This section determines, by PBEsol calculations in VASP 6.6.1, the biaxial strain in the (0001) plane that brings the effective hole mass of Y2GaInO6 (P-6m2) to 1.046 mₑ within 0.005 mₑ. Calculations are available only at the following settings: 0, +1, +2 and +3 %.

Starting at 0 %, the result is 1.141 mₑ. With +2 %, the next run gives 1.072 mₑ. This setting was chosen because the first run, made at the outermost available setting, gave a value above the target, which leaves settings on one side only. From the last two runs a linear estimate gives about +2.8 %, so the next run is at +3 %, the nearest setting to it. It returns 1.045 mₑ. The tolerance is met, and no further runs are needed. The search took three runs.